The minimum direct gap of Mg2SiSnN4 (I-4) as a function of biaxial strain in the (001) plane

At which biaxial strain in the (001) plane does the minimum direct gap of Mg2SiSnN4 (I-4) reach 3.61 eV, within 0.01 eV? Calculations with HSE06@PBE in GPAW are used to answer this. Before these calculations, all structures were relaxed with PBEsol. Calculations are available at -2, -1, 0, +1 and +2 % and at no other settings.

The search opens with a run at 0 %, which gives 3.69 eV.

Too high as it stands, the result leaves open which direction to take, so a second calculation follows at -1 %. It yields 3.70 eV.

The last step went the wrong way, so the next run is placed on the other side, at +1 %. It gives 3.67 eV.

The change was right in direction but too small. A run at +2 %, further along, yields 3.61 eV.

This lies within the tolerance of the target, and the search ends after four runs.

All runs described above are collected in the following table, in the order in which they were carried out.

\begin{tabular}{lr}
\hline
strain (\%) & minimum direct gap (eV) \\
\hline
0 & 3.69 \\
-1 & 3.70 \\
1 & 3.67 \\
2 & 3.61 \\
\hline
\end{tabular}